A wanted maximum zone-centre phonon frequency without LO shift for Ag (hcp): finding the right pressure

In this example, the pressure is sought at which the maximum zone-centre phonon frequency without LO shift of Ag (hcp) reaches 183.63 cm⁻¹, within 0.90 cm⁻¹. The question is answered by calculations with PBEsol in VASP. Runs are restricted to a fixed set of settings, namely 0, 1.5, 3 and 4.5 GPa.

The search is started at 0 GPa, where 172.35 cm⁻¹ is obtained. The first run was made at an end of the range, and the value obtained was too low. Only the settings on one side therefore remain, so 3 GPa is tried next. It gives 184.04 cm⁻¹. The result is close enough to the target, 183.63 cm⁻¹, and no further runs are needed. In total, two runs were made.